This brief records a search among 12 crystals that contain palladium for a volume per atom of 19.0 Å³ (tolerance 0.2 Å³). Each candidate is calculated in turn with VASP 6.6.1 at the PBEsol level. Known values of mean atomic mass for the candidates are listed in the following table.

```
candidate             mean atomic mass (u)
Al6PdPt5 (C2/m)                        104
NdPd2Si2 (I4/mmm)                       83
ZrHfPdPtSi2 (Pmc2_1)                   105
La2PdPtBi2 (R3m)                       166
Mn2Fe2Ni11Pd (Amm2)                     61
PdPt3Si2Ge2 (Pm)                       112
NiPd3 (Cu3Au type)                      94
EuCdCuPd (F-43m)                       109
NiPd2IrSi2 (P3m1)                       87
ScTaGa2Pd2 (Pmc2_1)                     96
CuPdSn2 (Pmma)                         102
VNi2Pd3Si2Ge (Pm)                       68
```

The selection is guided by a trend seen in earlier results for crystals that contain palladium: those with a higher mean atomic mass tend to have a larger volume per atom.

La2PdPtBi2 is calculated first. Its volume per atom is 26.8 Å³. The value lies above the target. Moving to a lower mean atomic mass, the next choice is EuCdCuPd (mean atomic mass: 109 u), with the result 19.1 Å³. This crystal therefore meets the requirement, and the search concludes after two runs.